Locating the thickness of a film with (010) faces that gives Zn4SeS3 (Cm) a chosen ionisation energy

This brief seeks the thickness of a film with (010) faces that brings the ionisation energy of Zn4SeS3 (Cm) to 7.27 eV within 0.01 eV, using PBE0@PBE in GPAW. The crystal structures had been relaxed beforehand with PBEsol. The available settings are limited to 3.8, 5.8, 7.7 and 9.6 Å.

The search starts at 7.7 Å, which gives 7.24 eV. This lies below the target, and one point gives no direction. A second run at 9.6 Å returns 7.17 eV.

The last step went the wrong way, so the next run is at 5.8 Å, on the other side. It gives 7.27 eV. The result is close enough to the target, and no further runs are needed.